# Identification of a crystal with a prescribed band gap among crystals that contain lithium

Which of 9 crystals that contain lithium has a band gap of 3.80 eV, within 0.20 eV, is examined here with LAK in VASP 6.6.1, the band gap being calculated for one candidate at a time. Prior to these calculations, the structures were relaxed with PBEsol.

Known values of the mean atomic mass for the candidates are collected in the following table.

| candidate | mean atomic mass (u) |
|---|---|
| LiTaF3 (P6_3/mmc) | 49.0 |
| LiTaO3 (R3c) | 47.2 |
| NaLiTaNbO6 (R3) | 40.0 |
| LiSe2C (P2_1/c) | 44.2 |
| Li4HgRh2Pb (R3m) | 80.2 |
| Sr4Li4Al3Sn (P3m1) | 48.2 |
| LiCl (rock salt) | 21.2 |
| LiCuAgTe2 (C2/m) | 86.7 |
| LiLu4InS8 (F-43m) | 77.0 |

For crystals that contain lithium, it is known from earlier results that the band gap is mostly smaller where the mean atomic mass is higher. This relation served as a guide in the search.

1. A value of 0.95 eV is found for the first candidate, LiSe2C.
2. To raise the result, a crystal with a lower mean atomic mass is selected: LiCl (21.2 u). Its calculation yields 7.83 eV.
3. The last two results, joined by a straight line, indicate a mean atomic mass of approximately 34.7 u. The candidate closest to this, NaLiTaNbO6 (40.0 u), gives 3.81 eV.

This crystal meets the target within the tolerance and is thus the one being looked for.